Finding the biaxial strain in the (001) plane that gives TiAs (rock salt) a chosen Fermi velocity

Let's find the biaxial strain in the (001) plane at which the Fermi velocity of TiAs (rock salt) hits 4.51 ×10⁵ m/s, within 0.02 ×10⁵ m/s. We use Quantum ESPRESSO 7.5 with WC for each run. Keep in mind that runs are possible only at -4.5, -3, -1.5 and 0 %, and at no other setting.

First we try −1.5 %. The result is 4.62 ×10⁵ m/s. The result is too high, and we need a second point to know which way to move. At −4.5 % we get 4.89 ×10⁵ m/s.

A straight line through the last two runs reaches the target at about −0.3 %. The nearest setting we can use is 0 %, and it gives 4.51 ×10⁵ m/s. That falls within the tolerance, so we are done.